The task was to identify, among 12 crystals that contain phosphorus, a crystal with a maximum zone-centre phonon frequency without LO shift of 809 cm⁻¹ ± 20 cm⁻¹. I calculated candidates one by one using optB88-vdW in SIESTA 5.4.2. For each candidate, the volume per atom from earlier calculations is as follows.

```
candidate    structure  volume per atom (Å³)
Ga2AsP           P-4m2                22.693
GaBP2            P-4m2                16.287
NbP            WC type                16.298
TaNbP2           P-6m2                16.193
B2PN             P-6m2                12.590
BP         zinc blende                12.150
In2AsP           P-4m2                28.436
Mg4PI5           P-62m                35.727
La2PN           P4/mmm                23.641
Al4PN3              Cm                13.037
In2SbP            P3m1                31.732
Y4PN3            Pm-3m                16.922
```

I guide the choice by a trend seen in earlier results for crystals that contain phosphorus: those with a larger volume per atom mostly have a lower maximum zone-centre phonon frequency without LO shift. I began with Mg4PI5, whose maximum zone-centre phonon frequency without LO shift I calculated as 386 cm⁻¹. Since the value falls short of the target, I took La2PN, whose volume per atom is smaller at 23.641 Å³. The result was 265 cm⁻¹. Against the rule of thumb, La2PN moved away from the target. Since the volume per atom does not decide everything, I carried on. To bring the value up, I picked BP, with a smaller volume per atom (12.150 Å³), and got 806 cm⁻¹. This is the crystal the search was meant to find, and no further candidates need checking.